Goal: a volume per atom of 17.00 Å³ ± 0.06 Å³ for LiCl (rock salt), by varying the biaxial strain in the (110) plane. Calculations: PBEsol, Quantum ESPRESSO 7.5. The calculations can be run at 0, +1.5, +3 and +4.5 % and at no other setting.

First, at +4.5 %, the result is 17.36 Å³.

So far the value is too high, and stretching a crystal usually gives it more volume. This points to +3 %, giving 16.96 Å³.

The target of 17.00 Å³ is met within the tolerance, and the search stops here.

By interpolation, exactly 17.00 Å³ corresponds to about +3.15 %.